Calculations with AM05 in SIESTA 5.4.2 are used to find the biaxial strain in the (001) plane at which the in-plane stress of YH3 (Fm-3m) equals 0.26 GPa within 0.10 GPa. Only the settings -2.4, -1.2, +1.2 and +2.4 % are available for calculation, and no values in between can be run.

The search begins at -2.4 %, with a result of -0.88 GPa.

It is known that more stretching needs more tensile stress. Because the current value is too low, the next run used +1.2 % and obtained 0.24 GPa.

Since the result is within the tolerance, the search ends.